### Screening crystals that contain sulfur for a given mean nearest-neighbour distance

Calculations with MACE-MPA-0 in MACE search 9 crystals that contain sulfur for a mean nearest-neighbour distance of 2.258 Å, within 0.020 Å. One candidate is calculated at a time. For all candidates, the mean atomic mass is known in advance. The values are as follows.

| candidate | mean atomic mass (u) |
|---|---|
| MgHg3S3O (P3m1) | 92.28 |
| Zr2HfGeS8 (C222) | 57.50 |
| MgSc2S4 (spinel) | 34.64 |
| Cd2SeSO8 (Amm2) | 38.65 |
| Lu2HgS4 (spinel) | 96.97 |
| Li2ScInS4 (P222_1) | 37.74 |
| Ti2CS (P6_3/mmc) | 34.95 |
| CdBiS2Br (C2/m) | 93.08 |
| Pd4Te5S3 (R3) | 96.66 |

In crystals that contain sulfur, the mean atomic mass and the mean nearest-neighbour distance mostly rise together, as earlier results show. Those with a higher mean atomic mass thus tend to have a larger mean nearest-neighbour distance. This guided the search.

1. The first calculation, for MgHg3S3O, gives 2.382 Å.
2. This is too high. A crystal with a lower mean atomic mass is next. This is Zr2HfGeS8, with a mean atomic mass of 57.50 u. It gives 2.480 Å.
3. The value for Zr2HfGeS8 moved away from the target, against expectation. The mean atomic mass is therefore not the whole story. The search goes on. Since we are above the target, we choose a crystal with a lower mean atomic mass. Ti2CS, at 34.95 u, gives 2.252 Å.

This is the crystal that was looked for. No further crystals were checked.